Screening crystals that contain cobalt for a target density

Among 14 crystals that contain cobalt, the task is to find a crystal whose density is 4.97 g/cm³ to within 0.30 g/cm³. The density is calculated with LDA, in GPAW 26.7.0, candidate by candidate.

The candidates are listed below with their mean atomic mass, which is already known.

```
candidate       structure  mean atomic mass (u)
Ti3TaCo12            R-3m                    64
MnCo2           CdI2 type                    58
CoNi3Ge8           P4/mmm                    68
Tl3CoAu              P3m1                   174
Al2Co              I4/mmm                    38
CoAg            NiAs type                    83
AlCo3          Cu3Au type                    51
AlCoNi       half-Heusler                    48
MnCoSb       half-Heusler                    79
CoCu            NiAs type                    61
TiCo4Mo             F-43m                    63
CoSe            rock salt                    69
Ta3Co3Si2Ge           P-6                    94
Co2NiSi6            P-3m1                    38
```

Earlier results for crystals that contain cobalt show that those with a higher mean atomic mass mostly have a higher density, which guides the choice.

The search starts with AlCo3, which gives 8.11 g/cm³. As the value is above the target, Al2Co is chosen next for its lower mean atomic mass of 38 u. It yields 5.10 g/cm³. The search ends with this crystal, which meets the target after two runs.